Calculations with GPAW 26.7.0, using PBE, are employed to determine the biaxial strain in the (0001) plane at which the minimum direct gap of KNbO3 (R3m) equals 3.648 eV to within 0.010 eV. Calculations are, however, available only at -1, 0, +1 and +2 %, so the answer must be drawn from these settings alone.

We begin at 0 %, which gives 3.500 eV. As the value is below the target and the direction is not yet known, a second point is taken at +1 %, giving 3.577 eV. A linear estimate from the last two points places the target near +1.9 %, so the next run is at +2 %, the closest setting available. It gives 3.645 eV. As this is within the tolerance of the target, the search is complete, having required three runs in all.